For Cu2O (Pn-3m), the aim is a minimum direct gap of 0.521 eV, within 0.009 eV. The question is what pressure gets there, and PBE calculations in GPAW answer it. The calculations can only be run at a fixed set of settings: 0, 2.5, 5 and 7.5 GPa.

Starting at 0 GPa, the calculation gives 0.452 eV.
A shortfall at the very edge of the range tells us where not to look. The search therefore continues on the one remaining side with 2.5 GPa, which returns 0.496 eV.
The last two points, joined by a straight line, suggest about 3.9 GPa. Taking the nearest setting, 5 GPa, the result is 0.539 eV.
The two neighbouring settings 2.5 GPa and 5 GPa straddle the target of 0.521 eV, but neither result is close enough to count. The smaller miss belongs to 5 GPa, with 0.539 eV. Joining the two results with a straight line puts the target at about 4.0 GPa.